Target: a density of 8.724 g/cm³ for MoB (Cmcm), within 0.010 g/cm³. The pressure is varied, and each run is calculated with PET-OMAD-S in UPET 0.3.1. The available settings are limited to 0, 2.5, 5 and 10 GPa.

At 10 GPa, the first run yields 9.014 g/cm³. Because pressure raises the density, a value that is too high points to the next setting, 2.5 GPa. It gives 8.794 g/cm³. The last two runs, joined by a straight line, point to about 0.1 GPa. The nearest setting, 0 GPa, gives 8.717 g/cm³. The result is within tolerance, which ends the search after three runs.